Of 11 crystals that contain iridium, which reaches a maximum zone-centre phonon frequency without LO shift of 244.7 cm⁻¹, within 20.0 cm⁻¹? Calculations with PBE in VASP answer this, one candidate at a time. Earlier calculations give the mean nearest-neighbour distance for each candidate, as follows.

```
candidate           mean nearest-neighbour distance (Å)
Al2PtIr (P4/mmm)                                  2.639
Al4RhIr3 (Im-3m)                                  2.609
PtIrO4 (P-42_1m)                                  1.992
Al3CuIr (P3m1)                                    2.493
FeIr3 (Cu3Au type)                                2.706
Mn3Ir (P6_3/mmc)                                  2.460
CrIr3 (Cu3Au type)                                2.701
Cu2Ir (CdI2 type)                                 2.586
CuIr (WC type)                                    2.669
TiAlIrRu (P4mm)                                   2.626
IrRu3O8 (Cmmm)                                    1.961
```

Within crystals that contain iridium, earlier results show mean nearest-neighbour distance and maximum zone-centre phonon frequency without LO shift mostly moving in opposite directions, a larger mean nearest-neighbour distance with a lower maximum zone-centre phonon frequency without LO shift. This guides the search.

The search starts with Mn3Ir, which gives 292.0 cm⁻¹. Too high. Next is a crystal with a larger mean nearest-neighbour distance: Al3CuIr, at 2.493 Å. It gives 367.1 cm⁻¹. Against the rule of thumb, Al3CuIr moved the result away from the target. The mean nearest-neighbour distance does not decide alone. To lower the result, CuIr, with a larger mean nearest-neighbour distance of 2.669 Å, is calculated next: 233.8 cm⁻¹. This is within the tolerance, and the search stops at this crystal after three runs.